The aim was to find the pressure at which the lattice parameter a of TaNb3As2N2 (Cm) reached 11.4104 Å, within 0.0040 Å. This was answered with r2SCAN calculations in VASP. Only the settings 0, 1.5, 3 and 4.5 GPa were available for the runs.

At 1.5 GPa, the first run gave 11.3773 Å. The value so far was too low. Since pressure usually shortens the lattice parameters, the next run used 0 GPa, which gave 11.4076 Å. The search closed at 0 GPa, where the value of 11.4076 Å met the target of 11.4104 Å.